I want to find the pressure at which TiNbAlRu (F-43m) has a change in volume per atom of -5.120 %, within 0.200 %. For this, I run PBE calculations in VASP 6.6.1. The set of settings I can compute is fixed to 2.5, 5, 7.5 and 10 GPa, and no other setting can be checked.

I start at 7.5 GPa. The result is -4.014 %. The value is above the target, and one run does not show the direction. A second run at 10 GPa gives -5.184 %. This is close enough to -5.120 %, so no further run is needed. An interpolation between the runs puts exactly -5.120 % at roughly 9.86 GPa.